I search for the strain along [100] under uniaxial stress at which the volume per atom of MgWO4 (P2/c) comes to 10.82 Å³, accepting a deviation of 0.01 Å³. Each run is a PET-OMAD-S+D3(BJ) calculation in UPET. The settings available to me are -0.75, 0, +0.75 and +1.5 %, and nothing in between.

I start at 0 %, which gives 10.76 Å³. +0.75 % is the next setting I try, because the value is too low and stretching a crystal usually gives it more volume. It yields 10.79 Å³.

A straight line through the last two runs reaches the target at about +1.50 %. The nearest available setting is +1.5 %, which gives 10.82 Å³. With this I have met the target of 10.82 Å³ after three runs.